Choosing the biaxial strain in the (010) plane at which TiWO5 (Pmn2_1) attains a required volume per atom

For TiWO5 (Pmn2_1), which biaxial strain in the (010) plane gives a volume per atom of 13.042 Å³, within 0.020 Å³? We answer this with calculations in Quantum ESPRESSO 7.5, using PBEsol. Runs are possible at -1, -0.5, 0, +0.5 and +1 % and at no other settings.

The search starts at 0 %. The result there is 13.007 Å³.

The value so far is too low. Since stretching a crystal usually gives it more volume, the next setting to try is +0.5 %, which gives 13.098 Å³. No available setting meets the tolerance. The neighbouring settings 0 % and +0.5 % give results on either side of 13.042 Å³, and the closest is 0 %, at 13.007 Å³. Interpolating linearly between them, the target would be reached at roughly +0.19 %.